# Finding the pressure that gives TaVO5 (Cmcm) a target lattice parameter b

Using r2SCAN in VASP 6.6.1, we seek the pressure for which the lattice parameter b of TaVO5 (Cmcm) comes to 8.82 Å, allowing a tolerance of 0.02 Å. Runs were possible at 0, 2, 4 and 6 GPa and at no other settings, which limits the question to these points.

The search opens with a run at 0 GPa, which gives 8.95 Å.

The value so far was too high. Because pressure usually shortens the lattice parameters, the next run used 2 GPa, which gave 8.83 Å.

The result falls within the tolerance, which ends the search after two runs.